## Finding a match for a given work function in films with (110) faces

Search among 15 films with (110) faces for a work function of 2.3 eV, tolerance 0.1 eV. Method: PBE in SIESTA, one candidate per run.

Earlier calculations give the mean nearest-neighbour distance of each candidate:

| candidate | crystal structure | film | mean nearest-neighbour distance (Å) |
|---|---|---|---|
| TiTaRu2(110) | – | 9 Å, Ru at the surface | 2.6351 |
| MgRh(110) | CsCl type | 8.8 Å | 2.6855 |
| NiPt2IrSi4(110) | – | 9 Å, Ir at the surface | 2.3609 |
| PdF4(110) | I4_1md | 9.3 Å | 1.9146 |
| NiIrRu2(110) | – | 8 Å, Ni at the surface | 2.5382 |
| MnNiSb(110) | half-Heusler | 6.3 Å | 2.5122 |
| CoTe2(110) | Pa-3 | 4.4 Å | 2.4819 |
| NiRu(110) | P4/mmm | 12.8 Å | 2.5445 |
| La2ZnAu(110) | P4/mmm | 10.7 Å | 3.1277 |
| NiRuGe2(110) | P4/mmm | 8.5 Å | 2.5406 |
| TiC(110) | zinc blende | 5.0 Å | 1.9921 |
| Li(110) | fcc | 10.7 Å | 2.9940 |
| Fe3Ni5Ru2(110) | – | 9 Å, Ru at the surface | 2.4935 |
| NiCu(110) | P4/mmm | 7.0 Å | 2.4586 |
| NiO(110) | – | 9 Å, Ni at the surface | 1.9832 |

Earlier results on films with (110) faces are used here. In that group, the work function is mostly smaller where the mean nearest-neighbour distance is larger.

First candidate: CoTe2(110). Its work function is 4.6 eV. Too high, so we look for a larger mean nearest-neighbour distance. Li(110) has 2.9940 Å. It gives 2.3 eV. That matches the target of 2.3 eV. This is the crystal sought.